Which of 11 crystals that contain tellurium has an effective electron mass of 0.372 mₑ, to within 0.010 mₑ? Calculations with rSCAN in GPAW 26.7.0, one candidate at a time, answer this.

Earlier calculations provide the minimum direct gap for every candidate, shown here.

| candidate | structure | minimum direct gap (eV) |
|---|---|---|
| Rb2TeBr6 | Fm-3m | 2.40 |
| ZnTe | zinc blende | 1.80 |
| ZnCdTe2 | P3m1 | 1.21 |
| Zn3Te2Se | P3m1 | 1.10 |
| K2Te | antifluorite | 2.55 |
| Ba2MgTeO6 | Fm-3m | 2.98 |
| Cs2TeBr6 | Fm-3m | 2.47 |
| BaTe | rock salt | 2.30 |
| TaCu3Te4 | P-43m | 1.78 |
| Rb2Te | antifluorite | 2.39 |
| CdTe | zinc blende | 1.13 |

Earlier results for crystals that contain tellurium show that those with a larger minimum direct gap mostly have a larger effective electron mass, which guides the choice. The search begins with ZnTe, giving 0.112 mₑ. Since the value is too low, a crystal with a larger minimum direct gap comes next. That is Cs2TeBr6, at 2.47 eV, and it yields 0.449 mₑ. The last two results, taken on a straight line, reach the target at a minimum direct gap of approximately 2.32 eV. The candidate closest to this value is BaTe (2.30 eV), for which the result is 0.371 mₑ. The result meets the target of 0.372 mₑ, so this is the crystal we wanted.